Finding the biaxial strain in the (001) plane that gives YB6 (Pm-3m) a chosen volume per atom

We want to find the biaxial strain in the (001) plane at which YB6 (Pm-3m) has a volume per atom of 10.2 Å³, within 0.1 Å³. To find it, we use calculations with PET-MAD-S 1.6, carried out in UPET. Calculations are available only at the following settings: 0, +1.5, +3 and +4.5 %.

A first run at 0 % yields 9.6 Å³. The value so far is too low. Since stretching a crystal usually gives it more volume, the next setting should lie on the side this indicates, so we try +1.5 %. It gives 9.9 Å³. If we draw a straight line through the last two results, it meets the target near +3.0 %. We run at +3 %, the closest setting available, and obtain 10.2 Å³. With this, the target of 10.2 Å³ is met within the tolerance, and the search is complete.